Searching crystals of two elements for a chosen band gap

Candidate by candidate, LDA+SOC calculations in GPAW test 14 crystals of two elements for a band gap within 0.2 eV of 3.3 eV. The structures come from an earlier relaxation with r2SCAN+D3(BJ). For each candidate, the table lists the mean atomic mass, which is known beforehand.

<table>
<tr><th>candidate</th><th>structure</th><th>mean atomic mass (u)</th></tr>
<tr><td>YI</td><td>P-3m1</td><td>107.90</td></tr>
<tr><td>In2Se3</td><td>R-3m</td><td>93.31</td></tr>
<tr><td>NbSe2</td><td>P-6m2</td><td>83.62</td></tr>
<tr><td>TiSe2</td><td>P6_3/mmc</td><td>68.60</td></tr>
<tr><td>HBr</td><td>Cmc2_1</td><td>40.46</td></tr>
<tr><td>ZrSe3</td><td>P2_1/m</td><td>82.03</td></tr>
<tr><td>In2Te3</td><td>R-3m</td><td>122.49</td></tr>
<tr><td>H2S</td><td>P4_2nm</td><td>11.36</td></tr>
<tr><td>Na2S</td><td>rutile</td><td>26.01</td></tr>
<tr><td>MgI2</td><td>CdI2 type</td><td>92.70</td></tr>
<tr><td>YCl</td><td>P-3m1</td><td>62.18</td></tr>
<tr><td>SO2</td><td>Aea2</td><td>21.35</td></tr>
<tr><td>In2S3</td><td>R-3m</td><td>65.16</td></tr>
<tr><td>SeO2</td><td>Aea2</td><td>36.99</td></tr>
</table>

The search draws on a trend in earlier results for crystals of two elements. Those with a higher mean atomic mass mostly show a smaller band gap.

First up is H2S, yielding 4.2 eV. Since the value lies above the target, we choose Na2S for its higher mean atomic mass, 26.01 u. Its result is 1.8 eV. A linear estimate from the last two results points to a mean atomic mass near 16.85 u. The closest candidate left is SO2, at 21.35 u, which yields 2.5 eV. The search rule and the data collected over three runs agree on where to look: a mean atomic mass between 11.36 u and 21.35 u. The list of untried candidates, however, holds nothing in that interval, and the search ends there. Of all the crystals tested, SO2 comes closest, with 2.5 eV.